This brief seeks the pressure that brings the band gap of WO3 (P6/mmm) to 0.649 eV within 0.005 eV, using PBE in GPAW. Only the following settings can be calculated: 0, 5, 10 and 20 GPa.

The search starts at 0 GPa, which gives 0.611 eV.

Too low at the first, end-of-range setting. That leaves settings on one side only. The next, 10 GPa, gives 0.665 eV.

Drawing a straight line through the last two results gives about 7.0 GPa, so the next run is at 5 GPa, the nearest setting. It gives 0.640 eV.

Neither 5 GPa nor 10 GPa, adjacent among the available settings, lands within the tolerance of the target value, though 0.649 eV lies between their results. Closest: 5 GPa, giving 0.640 eV. Interpolating linearly gives roughly 6.8 GPa.